Screening crystals that contain zinc for a crystal with a given minimum direct gap

Using r2SCAN in GPAW, we calculate the minimum direct gap of 13 crystals that contain zinc one by one until a value of 3.45 eV, within 0.10 eV, turns up. For each candidate, the formation energy from earlier calculations is listed here.

```
candidate            structure  formation energy (eV/atom)
ZnO                     P6_3mc                       -1.63
Sr2ZnN2                 I4/mmm                       -0.71
CaZn3O4                   Amm2                       -1.90
MgZnCd3Te4Se              C222                       -0.69
CsZnCl3       cubic perovskite                       -1.73
Cs3ZnBr5                I4/mcm                       -1.88
Mg3Zn2Cd3S8               C2/m                       -1.06
MgZn3O4                  I-42m                       -1.93
ZnSiP2                   I-42d                       -0.41
MgZn3Cl8                  Immm                       -1.50
CaZnIN                     R3m                       -0.71
Zn4Te2SeS                 Pmm2                       -0.71
Cs2ZrZn3F12               R-3m                       -3.11
```

Among crystals that contain zinc, a higher formation energy has mostly gone with a smaller minimum direct gap in earlier results, and this guides which candidate we try.

The first candidate is CaZn3O4, with a minimum direct gap of 1.66 eV. That's too low, so next is a crystal with a lower formation energy: Cs2ZrZn3F12, at -3.11 eV/atom. It gives 4.40 eV. The value is above the target. A higher formation energy is therefore sought, and MgZn3O4 (-1.93 eV/atom) is calculated next, giving 1.85 eV. The search comes up empty this time. Every result so far, together with the rule we followed, points to a formation energy between -3.11 eV/atom and -1.93 eV/atom for the wanted crystal. Yet no untried candidate has a value in that window. Cs2ZrZn3F12 came closest, with 4.40 eV.